At which strain along [11-20] under uniaxial stress does the mean nearest-neighbour distance of Mg5Zn2O7 (R-3m) come to 2.0992 Å, within 0.0010 Å? I tried to answer this with PBEsol calculations in VASP. Only the following settings could be computed: -2.25, -1.5, -0.75 and 0 %.

My first run, at 0 %, gives 2.1060 Å. So far the value was too high. It is well established that stretching a crystal usually moves its atoms apart, so the next setting to try was -1.5 %, and it gave 2.0924 Å. The linear estimate from the last two runs is about -0.75 %. The nearest setting I can use is -0.75 %, which gives 2.0991 Å. That meets the target: at -0.75 %, the value is 2.0991 Å, after three runs in total.